**Which of the crystals that contain tin has the wanted band gap?**

Here it is shown how one of 8 crystals that contain tin can be found with a band gap within 0.09 eV of 2.29 eV. Each calculation is made with SCAN in VASP 6.6.1 and covers a single candidate. Before these calculations, the crystal structures had been relaxed with PBE. The mean atomic mass of each candidate is already known and is listed in the following table.

```
candidate       structure  mean atomic mass (u)
Cs4CaSn2PbBr12     I4/mmm                    99
Sr2TiSnO6          P4/mmm                    44
BaCaSn2O6            P4mm                    51
Hf3GeSn2            P-6m2                   141
SnO2               rutile                    50
Ta6SnPb              Pm-3                   176
PbSnS2               R-3m                    98
Sr2TiSnO6           Fm-3m                    44
```

In earlier results for crystals that contain tin, crystals with a higher mean atomic mass mostly showed a smaller band gap. Candidates are therefore picked with this trend in mind.

First, Ta6SnPb is calculated, and a value of 0.00 eV is found. This result is too low, so a crystal with a lower mean atomic mass is chosen next: Cs4CaSn2PbBr12, whose mean atomic mass is 99 u. It gives 1.57 eV. The next candidate is chosen with a straight line through the last two results, which meets the target at a mean atomic mass of about 64 u. This is closest to BaCaSn2O6 (51 u), which gives 1.24 eV. For BaCaSn2O6, the result moved away from the target rather than towards it. It can be seen that mean atomic mass is not the only thing that matters. The search is therefore carried on. A lower mean atomic mass should bring the value up, so Sr2TiSnO6 (P4/mmm) is chosen, with 44 u. Its result is 2.29 eV. This crystal is therefore the one that was looked for, and the search is complete.